## Screening crystals of four elements for a chosen elastic constant C44

Goal: among 10 crystals of four elements, find one whose elastic constant C44 is 84.3 GPa within 3.0 GPa. Calculations use SevenNet-0 in SevenNet, one crystal at a time. Earlier calculations provide the following values of volume per atom for the candidates.

```
candidate           volume per atom (Å³)
MgZn2CuO4 (P-42m)                 12.301
ZrInCN (P4/mmm)                   12.934
Sc2SnPbO6 (R3)                    13.486
BaZnNF (P4/nmm)                   16.785
CaInAsSe (R3m)                    32.919
AlGaBAs3 (P3m1)                   19.995
Mg2GaCuS4 (I-42m)                 21.040
YScGa2O6 (P-3m1)                  12.070
La2SnPbO6 (R-3)                   16.545
CaNi4Si2Pb (P-6m2)                16.380
```

For crystals of four elements, those with a larger volume per atom mostly have a lower elastic constant C44. We use this to choose the next candidate. The first candidate is CaNi4Si2Pb. Its elastic constant C44 comes out as 20.9 GPa. Below target. YScGa2O6 has a smaller volume per atom, 12.070 Å³, and gives 99.0 GPa. A line through the last two points suggests a volume per atom of roughly 12.881 Å³. Among those left, ZrInCN is closest at 12.934 Å³ and gives 86.3 GPa. The result meets the target of 84.3 GPa, so this is our crystal.